At which pressure does the volume per atom of Al3B5N8 (P3m1) come to 10.016 Å³? The answer is found by calculations with PBE+D3(BJ) in VASP. A deviation of up to 0.030 Å³ is accepted. Calculations are restricted to the settings 0, 1, 2 and 3 GPa.

The search starts at 2 GPa. The result is 9.547 Å³.

The value so far is too low. Since pressure lowers the volume per atom, the next setting is taken from the side this points to. That setting is 1 GPa. It gives 9.752 Å³.

The linear estimate through the two latest points is −0.3 GPa. Rounded to an available setting, this is 0 GPa. The calculation there gives 10.020 Å³.

The result is close enough to the target. The search finishes after three runs.